**Searching crystals of space group Pnnm for a given band gap**

The aim is a crystal with a band gap of 0.504 eV, within 0.100 eV, chosen from 10 crystals of space group Pnnm. Candidates are calculated one by one with PBE in FLEUR. For the structures I relied on a prior relaxation with PBEsol, a separate method from the one behind these numbers.

The following table gives the mean atomic mass of the candidates, which is known beforehand.

| candidate | mean atomic mass (u) |
|---|---|
| CaI2 | 98.0 |
| MoSb2 | 113.2 |
| WSb2 | 142.5 |
| LiCuS2 | 33.7 |
| HfMoN2 | 75.6 |
| FeSb2 | 99.8 |
| AlH3 | 7.5 |
| CrSb2 | 98.5 |
| CdCl2 | 61.1 |
| RuAs2 | 83.6 |

For crystals of space group Pnnm, I know from earlier results that the band gap mostly falls as the mean atomic mass rises. Where I need a smaller band gap, I pick a candidate whose mean atomic mass is higher.

For CdCl2, the first candidate, I find 2.761 eV. Too high, then. I move to WSb2, whose mean atomic mass is higher at 142.5 u, and get 0.000 eV. From a linear estimate based on the last two results, the target should lie near a mean atomic mass of 127.6 u. The closest remaining candidate is MoSb2 (113.2 u). It gives 0.000 eV. Since the value lies below the target, I choose a crystal with a lower mean atomic mass. This is FeSb2 (99.8 u), which gives 0.000 eV. The result is too low. The next candidate should have a lower mean atomic mass, so I take RuAs2, with 83.6 u, and obtain 0.450 eV. That meets the target 0.504 eV within the tolerance, so the search ends with this crystal.